### Tuning the density of Ti2Sn (P6_3/mmc) through the pressure

The question was which pressure brings the density of Ti2Sn (P6_3/mmc) to 6.849 g/cm³, give or take 0.030 g/cm³. I answered it with PET-OMat-S runs in UPET. Keep in mind that the settings are limited to 0, 2.5, 5, 7.5 and 10 GPa.

At 0 GPa, the result was 6.446 g/cm³. The value is too low. From physics, pressure raises the density. So the next run uses 5 GPa. The result is 6.717 g/cm³. A straight line through the last two runs reaches the target at about 7.4 GPa. The nearest available setting is 7.5 GPa. It gave 6.842 g/cm³. This lies within the tolerance of the target. The search took three runs.

All runs are in the table below, first to last.

```
pressure (GPa)	density (g/cm³)
0	6.446
5	6.717
7.5	6.842
```